Our task concerns SiGe (Cm). We look for the biaxial strain in the (010) plane at which its mean nearest-neighbour distance is 2.3832 Å, within 0.0020 Å. The calculations use MACE-MPA-0 and run in MACE. Only the following settings can be chosen for a run: -1.6, -0.8, 0, +0.8 and +1.6 %.

Let us start with 0 %. The result is 2.3934 Å.
The current value is too high. Here the physics helps, since stretching a crystal usually moves its atoms apart. The next setting is therefore -1.6 %. It gives 2.3720 Å.
The last two runs define a straight line. That line hits the target near -0.76 %. We run at -0.8 %, the nearest setting, and obtain 2.3829 Å.
We have hit the target within the tolerance. The search is over.